A wanted lattice parameter a for Ba2LaTaO6 (Pmm2): finding the right pressure

In this example, the pressure is sought at which the lattice parameter a of Ba2LaTaO6 (Pmm2) reaches 4.0516 Å, within 0.0010 Å. The question is answered by calculations with PBEsol in VASP. For this question, the settings at which runs can be carried out are 0, 2, 4 and 8 GPa, and no others.

At 8 GPa, the first run gives 4.0802 Å.

The first run was made at an end of the range, and the value obtained was too high. Only the settings on one side therefore remain, so 4 GPa is tried next. It gives 4.0696 Å.

Moving in the same direction as before, the next run is made at 0 GPa. This is done because the last step went the right way but not far enough. It gives 4.0483 Å.

Since the target falls between the values found at 0 GPa and 4 GPa, a setting between them is chosen next: 2 GPa. This gives 4.0512 Å.

This is within the tolerance, so the search is complete.